The question is at which thickness of a film with (110) faces the minimum direct gap of PbTe (rock salt) reaches 1.45 eV, within 0.02 eV, and r2SCAN+rVV10 calculations in VASP are used to find it. These calculations start from structures that had already been relaxed with PBEsol. We can run the calculation at 4.6, 9.1, 13.7 and 18.2 Å and at no other setting.

Starting at 13.7 Å, the calculation yields 1.01 eV. The value is below the target. With only one run there is no way to know which direction helps, so a second calculation at 4.6 Å follows and yields 1.44 eV. This is close enough to the target of 1.45 eV, and the search ends after two runs.